Reaching a chosen lattice parameter b in H2C5S2N2 (P2_1/c) by adjusting pressure

Our aim is to tune the pressure until the lattice parameter b of H2C5S2N2 (P2_1/c) equals 5.75 Å within 0.03 Å, with every step computed using rVV10 in the unnamed code. Runs can be made at 0, 2, 4 and 6 GPa, but not at values in between or beyond these.

We begin at 6 GPa, where the calculation yields 5.57 Å. The result up to this point is too low. It is known that pressure usually shortens the lattice parameters, so the setting has to be shifted accordingly, and with 4 GPa the calculation gives 5.61 Å. Moving further in the same direction, to 2 GPa, follows from the last step having come up short. The result there is 5.68 Å. The linear estimate based on the two most recent runs is about 0.0 GPa. Since 0 GPa is the nearest setting available, we calculate there and find 5.81 Å. In the end, no setting qualifies. The target of 5.75 Å falls between the results for the adjacent settings 0 GPa and 2 GPa, and both lie outside the tolerance. The closest result belongs to 0 GPa, namely 5.81 Å, and linear interpolation between the two indicates that the target would be met at about 0.9 GPa.